## Search among crystals of four elements for a crystal with a given shear modulus

This search looked for a crystal among 14 crystals of four elements whose shear modulus was 145.95 GPa to within 5.00 GPa. Each candidate was calculated separately with PET-OMat-S in UPET 0.3.1.

Values of mean nearest-neighbour distance for each candidate, taken from earlier calculations, were as follows.

| candidate | structure | mean nearest-neighbour distance (Å) |
|---|---|---|
| Li4In2CoCu | R3m | 2.672 |
| ZrHfAs3Se | P4mm | 2.797 |
| Zr2AlInN4 | Cmmm | 2.196 |
| TaVTe4Se4 | P2 | 2.706 |
| SrCaLiPt | Cm | 2.824 |
| Co2PtIrSi4 | Pm | 2.322 |
| Sn5TeSe2S2 | R-3m | 2.999 |
| MnCuRh2F12 | P-1 | 1.957 |
| Si3Ge4SnC8 | Fmm2 | 1.955 |
| TaNb2AsP2 | Cm | 2.558 |
| Fe2Ni3Pd2Ru | Pmm2 | 2.527 |
| V3Co4MoSi4 | P-43m | 2.359 |
| Sc4AlInRu2 | Pmmm | 2.842 |
| Zr2TaMoC4 | C2/m | 2.254 |

In earlier results for crystals of four elements, a lower shear modulus was mostly found where the mean nearest-neighbour distance was larger. This trend guided the search.

1. The search began with SrCaLiPt, whose shear modulus came out as 12.74 GPa.
2. The result was below the target, so the next candidate had a smaller mean nearest-neighbour distance. This was Si3Ge4SnC8 (1.955 Å), which gave 144.20 GPa.

The tolerance was met with this crystal, and the search ended.